We used SIESTA 5.4.2 with PBE to work out which biaxial strain in the (010) plane gave ZrSi2O6 (C222) a band gap of 4.90 eV, allowing 0.02 eV either way. Only the settings 0, +1.5, +3 and +4.5 % are admissible for the calculations.

We opened with a run at 0 %. It returned 5.09 eV. That first run, at the outermost setting, gave a value that was too high. Nothing lay past it, so we went the other way to +1.5 %, and the result was 5.06 eV. Since the last step had not gone far enough, we went on past it to +3 %. That gave 4.89 eV. That landed within the tolerance, which ended the search. Between the runs, an interpolation put exactly 4.90 eV at roughly +2.91 %.